HfCo6Ge6 (P6/mmm): the strain along [1-100] under uniaxial stress needed for a wanted density

Using PBE in GPAW 26.7.0, I look for the strain along [1-100] under uniaxial stress at which HfCo6Ge6 (P6/mmm) reaches a density of 9.41 g/cm³, within 0.01 g/cm³. The settings I can compute are limited to -2.4, -1.6, -0.8 and 0 %.

My first run is at 0 %. It gives 9.32 g/cm³. So far the result is too low. Because stretching a crystal usually lowers its density, the next run used −0.8 %. It gives 9.36 g/cm³. Drawing a straight line through the last two results puts the target near −1.80 %. At −1.6 %, the nearest setting, I obtain 9.41 g/cm³. It matches the target of 9.41 g/cm³ within the tolerance. Search complete.